I am looking for the biaxial strain in the (0001) plane at which the band gap of La2MgSiO6 (R-3) comes to 3.777 eV (within 0.020 eV), using PBEsol in VASP 6.6.1. For this question I am limited to the settings -3.6, -2.4, -1.2 and 0 %, and I cannot place runs between them.

At 0 % I get 4.019 eV.

Since the first value, taken at one end of the available settings, was too high, the remaining candidates all lie on a single side. Next comes -2.4 %, and it gives 3.785 eV.

This is within the tolerance, so I stopped the search after two runs.